# Screening crystals that contain zirconium by minimum direct gap

I wanted to find, among 16 crystals that contain zirconium, one with a minimum direct gap of 3.1 eV give or take 0.1 eV. Each candidate was calculated in turn with PBEsol in VASP. Earlier calculations give the formation energy of each candidate, listed in the table below.

<table>
<tr><th>candidate</th><th>formation energy (eV/atom)</th></tr>
<tr><td>Mg2ZrSiO6 (Pmm2)</td><td>−2.72</td></tr>
<tr><td>BaLa2ZrO6 (P2_1/c)</td><td>−3.25</td></tr>
<tr><td>Ba3SrZr2O8 (Amm2)</td><td>−3.22</td></tr>
<tr><td>ZrGe5Pb4 (I-4)</td><td>0.35</td></tr>
<tr><td>ZrSi2SnO8 (I-4m2)</td><td>−2.73</td></tr>
<tr><td>Zr3SiO8 (P-4m2)</td><td>−3.07</td></tr>
<tr><td>ZrSiGe2O6 (Pmm2)</td><td>−2.14</td></tr>
<tr><td>ZrHf2GeO8 (Cmmm)</td><td>−3.08</td></tr>
<tr><td>ZrGe2SnO6 (Fm-3m)</td><td>−1.64</td></tr>
<tr><td>SrZr2SnO6 (P4/mmm)</td><td>−2.89</td></tr>
<tr><td>ZrMn2SnO6 (R3)</td><td>−2.09</td></tr>
<tr><td>ZrHf2SiO8 (I-4m2)</td><td>−3.27</td></tr>
<tr><td>PbZrO3 (Amm2)</td><td>−2.57</td></tr>
<tr><td>ZrHfO4 (Cm)</td><td>−3.54</td></tr>
<tr><td>Zr2HfSiO8 (Amm2)</td><td>−3.19</td></tr>
<tr><td>ZrHf2SiO8 (C222)</td><td>−3.30</td></tr>
</table>

I chose the next candidate using a trend from earlier results: for crystals that contain zirconium, a higher formation energy mostly means a smaller minimum direct gap.

The first run, on ZrHf2GeO8, gives 2.4 eV. The value is too low, so ZrHfO4 is tried next for its lower formation energy of −3.54 eV/atom. It gives 4.7 eV. A linear estimate from the last two results gives a formation energy of roughly −3.22 eV/atom, so I went with Ba3SrZr2O8 (−3.22 eV/atom), the closest left, and got 3.1 eV. So this crystal is the answer, after three runs.